### Adjusting strain along [110] under uniaxial stress to set the mean nearest-neighbour distance of In4Sb3P (P-43m)

The aim was a mean nearest-neighbour distance of 2.6627 Å for In4Sb3P (P-43m), with a tolerance of 0.0005 Å, reached by varying the strain along [110] under uniaxial stress. All runs were done in VASP at the LDA level. Runs were available for -1.5, -0.75, 0, +0.75 and +1.5 %, and only for these.

Starting at 0 %, the calculation returned 2.6592 Å. +1.5 % was run next and gave 2.6627 Å. It lay on the side indicated by physics, since stretching a crystal usually moves its atoms apart and the value so far had been too low. This was within the tolerance, and the search ended after two runs.